At what pressure does the minimum direct gap of ZnSiN2 (R3m) reach 1.14 eV, to within 0.02 eV? We answer this with calculations using PBE+D3(BJ) in SIESTA 5.4.2. Runs are available at 0, 5, 10 and 15 GPa only, so the answer must be sought among these settings.

A first calculation at 0 GPa yields 0.74 eV. With the first run made at a limit of the range and its value too low, settings on only one side are left for consideration. 5 GPa is selected next. The result is 0.88 eV. Drawing a straight line through the two most recent results, we expect the target near 14.3 GPa. We therefore run at 15 GPa, the closest setting to hand, and obtain 1.13 eV. This is within the tolerance, so the search stops here.